Here is a search problem. Which of these 14 crystals that contain zinc has a band gap of 1.14 eV to within 0.08 eV? We answer it with GPAW at the PBEsol+D3(BJ) level, one candidate after another. All crystal structures were first relaxed with r2SCAN, and the calculations were then done on those structures. To guide the choice, we use the mean atomic mass, which is known for all candidates:

```
candidate,structure,mean atomic mass (u)
ZnCdSnPbAs4,I-4,100.42
Zn2Cd2TeSe2S,Pmm2,84.15
Mg2Zn2CdO5,Imm2,37.18
Zn6Te2Se3S,P3m1,76.37
Zn5HgS6,Pm,59.99
ZnCu2GeSe4,I-42m,72.62
Mg3Zn3Se4S2,Pmn2_1,54.09
ZnSn2O3,C2/m,58.47
ZnHg3Se2S2,Pmm2,111.15
ZnGa2In2CdO8,Pm,48.20
ZnHg2Te3,I2_12_12_1,141.56
RbZn4As3,P4/mmm,71.47
ZnSiCl6,R-3,38.27
LaZn3SiPb,P6_3/mmc,95.06
```

Among crystals that contain zinc, a higher mean atomic mass has mostly gone with a smaller band gap in earlier results, which tells us where to look.

First up is RbZn4As3, with a result of 0.00 eV.

Being below the target, the result points to a lower mean atomic mass. For Mg2Zn2CdO5 (mean atomic mass 37.18 u), the calculation gave 1.12 eV.

The result is close enough, so the search can stop here with this crystal.